For CdCN2 (R-3m), we seek the share of Cd replaced by Zn at which the band gap comes to 2.525 eV within 0.010 eV, using MS-B86bl calculations in VASP 6.6.1. Calculations are available only at 0, 33.3, 66.7 and 100 %, so the answer must be chosen from these settings.

A first calculation at 33.3 % yields 2.484 eV. With the value below the target and no slope available from one run, a second run is made at 66.7 %, giving 2.431 eV. A linear estimate places the target at about 7 %. At 0 %, the nearest available setting, the result is 2.526 eV. This meets the target of 2.525 eV within the tolerance, and no further runs are needed.